The question is which biaxial strain in the (0001) plane brings the in-plane stress of TiSnPb2O6 (R3m) to -3.2 GPa, within 0.6 GPa. It is answered with PBE in VASP. Values are available at -2, -1, +1 and +2 %. Other settings have no entries.

We start at -2 %. This gives -6.0 GPa. The value so far is too low. Since more stretching needs more tensile stress, the next run uses -1 %. It gives -2.9 GPa. The target is met within the tolerance. The search ends after two runs. For exactly -3.2 GPa, interpolation between the runs gives about -1.10 %.